# Searching crystals with the Heusler structure for a given minimum optical phonon frequency

Out of 8 crystals with the Heusler structure, we want the one with a minimum optical phonon frequency of 138.36 cm⁻¹, within 4.00 cm⁻¹. Candidates are calculated in turn with PET-OMat-S, using UPET. Earlier calculations give the mean nearest-neighbour distance of each candidate. The table below lists them.

| candidate | mean nearest-neighbour distance (Å) |
|---|---|
| AgPd2Ge | 2.748 |
| VCo2Si | 2.456 |
| Al2CuAg | 2.689 |
| TiFe2Sn | 2.617 |
| LiGa2Ru | 2.628 |
| Li2MgSn | 2.884 |
| HfV2Si | 2.678 |
| Li2CuSn | 2.720 |

The choice follows a trend seen for crystals with the Heusler structure. Earlier results show that a larger mean nearest-neighbour distance mostly comes with a lower minimum optical phonon frequency. The first calculation, for Li2CuSn, gives a minimum optical phonon frequency of 71.81 cm⁻¹. Since that is too low, we choose TiFe2Sn, with a smaller mean nearest-neighbour distance of 2.617 Å, and obtain 226.50 cm⁻¹. Drawing a line through the last two points, the target sits near a mean nearest-neighbour distance of 2.676 Å. HfV2Si comes closest with 2.678 Å and gives 104.89 cm⁻¹. Too low. We move to a smaller mean nearest-neighbour distance and take LiGa2Ru, with 2.628 Å, which gives 154.42 cm⁻¹. After four runs, the picture is this: the rule points to a mean nearest-neighbour distance somewhere from 2.628 Å to 2.678 Å, and we have no untried candidate inside that range. The nearest result came from LiGa2Ru, with 154.42 cm⁻¹.